# Search among crystals of space group C2 for a target band gap

This report covers a search among 11 crystals of space group C2 for a band gap of 1.74 eV within 0.10 eV. Each candidate is calculated separately with PBE in CP2K 2026.2. Starting point: mean nearest-neighbour distance per candidate, from earlier calculations.

| candidate | mean nearest-neighbour distance (Å) |
|---|---|
| In4SbAsP2 | 2.65 |
| SiGeS2O2 | 1.84 |
| ScAlSi2O7 | 1.70 |
| HfSi5Ge6 | 2.45 |
| Ti2GaSeS2 | 2.51 |
| AlInCu2W4O16 | 1.89 |
| Al8Cu3Ru | 2.51 |
| CdHg2Te3 | 2.78 |
| Cu3Au7 | 2.73 |
| Zr2HfSi2PbO12 | 1.78 |
| TiVSi3Ge | 2.53 |

Earlier results for crystals of space group C2 show that those with a larger mean nearest-neighbour distance mostly have a smaller band gap. This guides the choice of candidates.

Ti2GaSeS2 is calculated first and gives 0.00 eV. The value falls short of the target. Next is SiGeS2O2, which has a smaller mean nearest-neighbour distance (1.84 Å). Result: 2.38 eV. This is too high, so a crystal with a larger mean nearest-neighbour distance is next: AlInCu2W4O16, with 1.89 Å. It gives 0.90 eV. Status after three runs: no crystal found. The results and the search rule place the mean nearest-neighbour distance of the wanted crystal between 1.84 Å and 1.89 Å, and no remaining candidate has a mean nearest-neighbour distance there. Closest so far: SiGeS2O2, with 2.38 eV.